Using PBE in the unnamed plane-wave code, we look for the uniaxial strain along z that brings the shortest interatomic distance of Mg2Ge (antifluorite) to 2.805 Å, within 0.002 Å. We treat the settings as a discrete list: -2.5, -1.5, -1, -0.5, 0, +0.5, +1, +2, +2.5 and +3 %. A run at any value outside this list is not possible.

The first run, at 0 %, gives 2.780 Å. The value so far is too low. Since stretching a crystal usually moves its atoms apart, we move to +3 %, which gives 2.809 Å. We fit a straight line to the last two runs and read off about +2.59 %. The run at +2.5 %, nearest to that, gives 2.804 Å. We are now within the tolerance, so no further run is needed. The search takes three runs in total.

We now collect the runs above in one table, keeping the order in which they ran.

```
strain (%),shortest distance (Å)
0,2.780
3,2.809
2.5,2.804
```